The aim is to find the biaxial strain in the (10-10) plane for which GaCuS2 (P3m1) has a mean nearest-neighbour distance of 2.2364 Å, to within 0.0020 Å. Calculations with PET-OMAD-S, carried out in UPET 0.3.1, serve this purpose. Results can be obtained at -2, -1, 0, +1 and +2 %, and at no other settings.

An initial calculation at 0 % yields 2.2277 Å. The result so far is too low. The relation that stretching a crystal usually moves its atoms apart determines the side on which the search continues, and the calculation at +2 % yields 2.2460 Å.

A linear estimate based on the last two results places the target near +1.0 %. The run is therefore made at +1 %, the closest available setting, and yields 2.2363 Å. This value lies within the tolerance, and the search concludes.

The runs described above are listed in the following table in the order in which they were carried out.

```json
[
  {"strain (%)": 0, "mean nearest-neighbour distance (Å)": 2.2277},
  {"strain (%)": 2, "mean nearest-neighbour distance (Å)": 2.2460},
  {"strain (%)": 1, "mean nearest-neighbour distance (Å)": 2.2363}
]
```